Among 14 films with (110) faces, a crystal is sought whose electron affinity equals 1.2 eV, within 0.1 eV. Each candidate is calculated in turn with PBE+D4 in CP2K 2026.2.

Each candidate's band gap, from earlier calculations, appears in the table below.

| candidate | crystal structure | film | band gap (eV) |
|---|---|---|---|
| LiH(110) | rock salt | 9.8 Å | 3.1 |
| Cd3TeSe2(110) | – | 13 Å, Te at the surface | 0.9 |
| In5Sb2P3(110) | – | 10 Å, Sb at the surface | 0.2 |
| In5As2P3(110) | – | 10 Å, As at the surface | 0.9 |
| SrH2(110) | fluorite | 10.4 Å | 1.4 |
| KCl(110) | CsCl type | 16.3 Å | 4.3 |
| Cd3Se2S(110) | – | 13 Å, S at the surface | 1.1 |
| SrCaSbI(110) | P4/mmm | 6.6 Å | 0.9 |
| GaP(110) | zinc blende | 9.6 Å | 1.0 |
| RbH(110) | rock salt | 12.6 Å | 2.4 |
| In5P3N2(110) | – | 10 Å, N at the surface | 0.2 |
| CaSO4(110) | F-43m | 6.0 Å | 5.0 |
| CdSe(110) | zinc blende | 6.5 Å | 1.5 |
| InP(110) | – | 10 Å, P at the surface | 1.1 |

Guided by earlier results for films with (110) faces, in which a larger band gap mostly came with a smaller electron affinity, the search picks its candidates accordingly.

The first candidate is SrCaSbI(110), with a calculated electron affinity of 3.0 eV.

This is too high, so a crystal with a larger band gap comes next: LiH(110), whose band gap is 3.1 eV. It gives 1.2 eV.

The result matches the target of 1.2 eV within the tolerance, so this is the crystal that was looked for.